The biaxial strain in the (100) plane is varied until the mean nearest-neighbour distance of Cd2SeS (Cm) equals 2.5521 Å to within 0.0007 Å. Each run is a calculation with Stillinger-Weber in LAMMPS 22 Jul 2025. Calculations are available only at the following settings: -0.5, 0, +0.5 and +1 %.

At +0.5 %, the starting point, the calculation returns 2.5567 Å. With the value too high, the relation that stretching a crystal usually moves its atoms apart determines the side on which to continue. The run at 0 % returns 2.5521 Å. This value agrees with the target of 2.5521 Å within the tolerance, so no further run is required.